Adjustment of strain along [001] under uniaxial stress to set the Fermi velocity of VRh3 (Cu3Au type)

The strain along [001] under uniaxial stress is sought at which VRh3 (Cu3Au type) has a Fermi velocity of 4.78 ×10⁵ m/s, with a tolerance of 0.01 ×10⁵ m/s. Calculations with PBEsol in VASP 6.6.1 decide the question. Only the settings 0, +0.8, +1.6 and +2.4 % can be computed.

The first run, at 0 %, gives 4.85 ×10⁵ m/s. With +0.8 %, the next run gives 4.82 ×10⁵ m/s. This setting was chosen because the first run, made at the outermost available setting, gave a value above the target, which leaves settings on one side only. A straight line through the two most recent runs puts the target at roughly +1.87 %. The next run uses +1.6 %, the closest possible setting, and yields 4.78 ×10⁵ m/s. The result lies within the tolerance, so the search ends here.